To find the share of Cd replaced by Zn at which the density of Cd2SnO4 (Pbam) comes to 7.31 g/cm³, give or take 0.06 g/cm³, I did a series of MACE-MPA-0 runs in MACE. I have 0, 25, 50, 75 and 100 % to choose from when setting up runs, and nothing in between.

Starting at 100 %, I get 6.14 g/cm³.

Since the starting setting was already an extreme one and the result was too low, I could only move in one direction. The next run, with 75 %, gives 6.36 g/cm³.

Right direction, not far enough yet. Next is 50 %, giving 6.82 g/cm³.

A straight line through the last two runs reaches the target at about 23 %. The nearest setting available is 25 %, which gives 7.14 g/cm³.

The linear estimate from the last two points is about 12 %. I ran the closest available setting, 0 %, and got 7.32 g/cm³.

This lies within the tolerance, which ends the search after five runs.